Search for a specified mean nearest-neighbour distance among crystals that contain strontium

Which of 11 crystals that contain strontium has a mean nearest-neighbour distance of 2.12 Å, to within 0.03 Å? To answer this, the mean nearest-neighbour distance is calculated for individual candidates in turn, using PET-OMAD-S in UPET 0.3.1. Known values of the mean atomic mass for the candidates are as follows.

<table>
<tr><th>candidate</th><th>mean atomic mass (u)</th></tr>
<tr><td>SrZnPdGe2 (I-4m2)</td><td>80.94</td></tr>
<tr><td>SrAs (P-62m)</td><td>81.27</td></tr>
<tr><td>Sr2MgWSe6 (I4/m)</td><td>85.72</td></tr>
<tr><td>Sr3SbP (Pmm2)</td><td>83.12</td></tr>
<tr><td>BaSrAlGa3 (P3m1)</td><td>76.85</td></tr>
<tr><td>SrPdTe (I4_1md)</td><td>107.21</td></tr>
<tr><td>SrFe2As2 (I4/mmm)</td><td>69.83</td></tr>
<tr><td>SrMoO4 (I4_1/a)</td><td>41.26</td></tr>
<tr><td>Sr6CSN2 (P4/mmm)</td><td>59.78</td></tr>
<tr><td>Sr2HfTiO6 (P4/mmm)</td><td>49.76</td></tr>
<tr><td>SrAu2As2 (P4/nmm)</td><td>126.28</td></tr>
</table>

For crystals that contain strontium, earlier results indicate that the mean nearest-neighbour distance is mostly larger where the mean atomic mass is higher. This trend is used to select the next candidate.

The initial candidate is Sr6CSN2, which gives 2.67 Å. The result lies above the target, so SrMoO4 is taken next because of its lower mean atomic mass of 41.26 u. It gives 1.91 Å. Drawing a straight line through the two most recent results gives a mean atomic mass of roughly 46.38 u. Among those left, Sr2HfTiO6 (49.76 u) is nearest and yields 2.13 Å. The crystal sought has thus been found after three runs.